Selecting a crystal by minimum direct gap from crystals that contain magnesium

Among 9 crystals that contain magnesium, we look for one whose minimum direct gap equals 5.249 eV, within 0.200 eV, calculating one candidate after another with PBE in VASP. The following table lists the volume per atom for each candidate, taken from earlier calculations.

```json
[
  {"candidate": "Mg5Te3Se2", "structure": "R3m", "volume per atom (Å³)": 31.3},
  {"candidate": "MgZnPI", "structure": "P3m1", "volume per atom (Å³)": 29.4},
  {"candidate": "MgCd2TeSe2", "structure": "P3m1", "volume per atom (Å³)": 31.2},
  {"candidate": "MgCdSe2", "structure": "P3m1", "volume per atom (Å³)": 28.4},
  {"candidate": "Mg2HfTiO6", "structure": "Fm-3m", "volume per atom (Å³)": 12.4},
  {"candidate": "Mg3N2O8", "structure": "P2_1/c", "volume per atom (Å³)": 10.9},
  {"candidate": "MgHf2O5", "structure": "Cmcm", "volume per atom (Å³)": 13.4},
  {"candidate": "Mg2B2O5", "structure": "P-1", "volume per atom (Å³)": 9.8},
  {"candidate": "MgSO4", "structure": "Cmcm", "volume per atom (Å³)": 11.5}
]
```

Among crystals that contain magnesium, a larger volume per atom mostly goes with a smaller minimum direct gap, according to earlier results. The search uses this to choose among the candidates. The first candidate is Mg2HfTiO6, with a minimum direct gap of 1.118 eV. Too low, so we turn to Mg2B2O5, whose volume per atom of 9.8 Å³ is smaller. It gives 5.192 eV. This crystal matches the target of 5.249 eV, so no further candidate is needed.